### Finding the share of Al replaced by Ga at which AlAgS2 (P3m1) reaches a given mean nearest-neighbour distance

I looked for the share of Al replaced by Ga at which the mean nearest-neighbour distance of AlAgS2 (P3m1) comes to 2.3971 Å, within 0.0009 Å, using PBEsol in VASP 6.6.1. The setup allows runs at 0, 33.3, 66.7 and 100 % and at no other settings.

The first run, at 66.7 %, gives 2.4049 Å.

The value is too high. With only one run the direction is unknown, so I tried 33.3 %, which gives 2.3995 Å.

The last step went the right way but not far enough, so the next run is at 0 %, further on. It gives 2.3972 Å.

That is close enough to 2.3971 Å, so no further runs are needed.